This section seeks the biaxial strain in the (0001) plane that brings the density of Zr2CN (R-3m) to 6.79 g/cm³ within 0.02 g/cm³, using a series of PBEsol calculations in VASP. The set of settings at which calculations were possible is limited to 0, +1, +2 and +3 %.

The search begins at 0 %, where the value obtained is 7.04 g/cm³. Given that the present result is too high, and given that stretching a crystal usually lowers its density, the appropriate next setting is +1 %. It gives 6.94 g/cm³. The change was in the right direction but insufficient. Continuing in the same direction, a calculation at +2 % gives 6.85 g/cm³. The last two results, joined by a straight line, indicate a setting of about +2.7 %. The next run uses the closest available value, +3 %, and gives 6.76 g/cm³. The search ends without a suitable setting. Although 6.79 g/cm³ lies between the results for +2 % and +3 %, which are adjacent among the available settings, both fall outside the tolerance. Of these, +3 % comes closest, giving 6.76 g/cm³, and a straight line between the two results would reach the target near +2.7 %.